## Tuning the strain normal to the plane of Cu3BiS3 (R-3) by varying the biaxial strain in the (0001) plane

Using PBEsol in GPAW 26.7.0, we searched for the biaxial strain in the (0001) plane at which the strain normal to the plane of Cu3BiS3 (R-3) came to 0.644 %, within 0.100 %. Runs were possible only at the settings -1.6, -0.8, +0.8 and +1.6 %, so the calculations were limited to these values.

The first setting tried was -1.6 %, and the result was 1.420 %. At this point the value was too high. From physics, a crystal that is stretched in a plane usually gets thinner across it. Following this, +0.8 % was run next and gave -0.696 %. From a straight line through the two most recent runs, the target lay at about -0.72 %. The next run was made at -0.8 %, the nearest available setting, and gave 0.706 %. Since this lay within the tolerance, no further runs were needed, and three runs had been made in total.

For reference, the runs from this section were collected in the following table in the order they were made.

| strain (%) | normal strain (%) |
|---|---|
| -1.6 | 1.420 |
| 0.8 | -0.696 |
| -0.8 | 0.706 |